## Screening crystals of space group Pnma that contain oxygen for a specified density

The aim here is to identify, among 13 crystals of space group Pnma that contain oxygen, a crystal whose density equals 5.368 g/cm³ within 0.100 g/cm³. Candidates are calculated one after another with PBEsol in VASP 6.6.1.

Each candidate is listed below with its mean atomic mass, which does not need to be calculated.

```
candidate  mean atomic mass (u)
BaGaBO4                   40.27
LaGaO3                    51.33
CrNiO4                    29.11
ZnIn2O4                   51.29
InPO4                     34.96
LaBO3                     39.54
AlPO4                     20.33
CuSO4                     26.60
MoO3                      35.99
ZnSnO3                    46.42
K2ZrO3                    36.24
AlHO2                     15.00
SrCaO2                    39.92
```

Among crystals of space group Pnma that contain oxygen, a higher mean atomic mass has in earlier results mostly gone together with a higher density. The search draws on this tendency.

K2ZrO3 is calculated first and gives 3.420 g/cm³. Being too low, this value points to a crystal with a higher mean atomic mass. LaGaO3, with 51.33 u, is calculated next and gives 7.248 g/cm³. Drawing a straight line through the two most recent results, the target corresponds to a mean atomic mass of approximately 43.92 u. The closest remaining candidate is ZnSnO3, at 46.42 u, which gives 6.961 g/cm³. To lower the result, the search moves to a lower mean atomic mass, selecting LaBO3 (39.54 u). The value obtained is 5.425 g/cm³. The result matches the target of 5.368 g/cm³, so this crystal is the one sought.